The density of crystals that contain rhenium: looking for a match

The task is to find, among 12 crystals that contain rhenium, a crystal with a density of 19.909 g/cm³ give or take 0.600 g/cm³. We work through the candidates one by one, using r2SCAN in VASP.

We already know the mean atomic mass of all candidates, as the following table shows.

| candidate | structure | mean atomic mass (u) |
|---|---|---|
| CsReO4 | I4_1/amd | 63.85 |
| Al2Re | P6_3/mmc | 80.06 |
| ReWMoS9 | P3m1 | 62.88 |
| Re3MoO12 | P4/mmm | 52.91 |
| ReB2 | P6_3/mmc | 69.28 |
| ReW3 | R-3m | 184.43 |
| Re3SnC | Pm-3m | 137.87 |
| ReP2 | P6_3/mmc | 82.72 |
| ReB2 | Pmmn | 69.28 |
| TaReW | Amm2 | 183.67 |
| V3Re | P4/mmm | 84.76 |
| ReW2 | Fmmm | 184.63 |

When choosing among crystals that contain rhenium, it helps that a higher mean atomic mass has mostly gone with a higher density in earlier results for such crystals. We let this guide the search. First up is ReB2 (P6_3/mmc). Its density is 12.625 g/cm³. The result is below the target. We therefore move to a higher mean atomic mass and try Re3SnC (137.87 u), which gives 16.150 g/cm³. The value lies below the target, so we turn to TaReW, whose mean atomic mass of 183.67 u is higher. It comes out at 18.903 g/cm³. Too low. The next candidate should have a higher mean atomic mass, so we pick ReW2, with 184.63 u, and get 19.685 g/cm³. This is the crystal that meets the target, found after four runs.